The task: find which of 11 crystals of space group C2/m that contain oxygen reaches a bulk modulus of 144.1 GPa, within 3.0 GPa, calculating one candidate at a time with MACE-MPA-0 in MACE 0.3.16. The formation energy of the candidates, taken from earlier calculations, is listed below.

| candidate | formation energy (eV/atom) |
|---|---|
| LaY5Ta2O14 | -3.56 |
| Cd2Ag3BiO6 | -0.83 |
| Mg4HfSiO8 | -2.95 |
| ScTaO4 | -3.36 |
| Ca3PbO4 | -2.57 |
| LiCu7O4 | -0.67 |
| MgCdSe2O8 | -1.31 |
| ZrHfGe2O8 | -2.62 |
| BaHfAg2O4 | -2.14 |
| Sc4GeO8 | -3.17 |
| Y2ScCu3O6 | -2.49 |

Earlier results for crystals of space group C2/m that contain oxygen show that those with a higher formation energy mostly have lower values of bulk modulus. This guides the choice. The first result, for ScTaO4, is 158.6 GPa. This is more than the target, which points toward a higher formation energy. Mg4HfSiO8, with -2.95 eV/atom, gives 145.9 GPa. This is the crystal that was looked for, and the search ends.